**Screening crystals that contain titanium for a target density**

Among 12 crystals that contain titanium, we look for one with a density of 3.9 g/cm³ within 0.3 g/cm³, calculating candidates one at a time with PET-MAD-S 1.6 in UPET. The mean atomic mass of each candidate is already known:

| candidate | structure | mean atomic mass (u) |
|---|---|---|
| TiSiGe | P2/c | 49.53 |
| LaTiSi2 | Pmc2_1 | 60.74 |
| BaTi2PbS6 | P4/mmm | 63.26 |
| Zr5TiN6 | C2/m | 49.00 |
| Zr2HfTiN4 | I4/mmm | 58.10 |
| TiH2 | fluorite | 16.63 |
| Ti3AlB2 | P6_3/mmc | 32.03 |
| TiWBC | R3m | 63.63 |
| TiWSi4 | C2/m | 57.34 |
| Ti3W3Sb2 | R32 | 117.33 |
| NaLaTi2O6 | I-42m | 35.36 |
| Hf4TiC2N3 | R3m | 82.79 |

Since earlier results for crystals that contain titanium show that a higher mean atomic mass mostly goes with a higher density, the choice follows this trend.

The search begins with Zr5TiN6, with a density of 6.9 g/cm³. The value exceeds the target, so TiH2, with a lower mean atomic mass of 16.63 u, comes next and gives 3.8 g/cm³. This result is within tolerance of the target, so this is the crystal sought.